The task is to find the pressure that brings the mean nearest-neighbour distance of WSeS (R3m) to 2.4335 Å, within 0.0004 Å. Each run uses LDA in SIESTA. Only the settings 0, 1, 2 and 3 GPa are available for this search.

The search begins at 0 GPa, which yields 2.4423 Å. So far the result is too high, and pressure usually brings the atoms closer together. The next run therefore uses 2 GPa and yields 2.4362 Å.

The last two runs, joined by a straight line, point to about 2.9 GPa. The search takes 3 GPa, the nearest available, and obtains 2.4334 Å. The value falls within the tolerance of the target, which ends the search.